The mean nearest-neighbour distance of W3Si4Ge2 (Fmm2) is to be brought to 2.6138 Å, within 0.0010 Å, by choosing the biaxial strain in the (010) plane. Calculations use PBEsol in VASP. Only the settings -1.6, -0.8, 0, +0.8 and +1.6 % are available for calculation.

Run 1 is at 0 % and gives 2.6044 Å.

The search has so far given a value that is too low. We used the fact that stretching a crystal usually moves its atoms apart to choose the next setting. That setting is +1.6 %. The result is 2.6133 Å. The deviation from 2.6138 Å is within the tolerance. In total, the search took two runs.